At which biaxial strain in its plane does HfSeS (single layer) have a band gap of 1.37 eV? Tolerance 0.01 eV. Runs use r2SCAN in GPAW. We can compute at -1, -0.5, 0, +0.5 and +1 % and at no other settings.

Started at 0 %. Result: 1.24 eV.
Too low. One run does not show which way to go. Second run at -0.5 %: 1.17 eV.
A line through the last two points hits the target near +0.93 %. Closest option is +1 %. Got 1.37 eV.
1.37 eV at +1 %. Close enough to 1.37 eV. Search finished after three runs.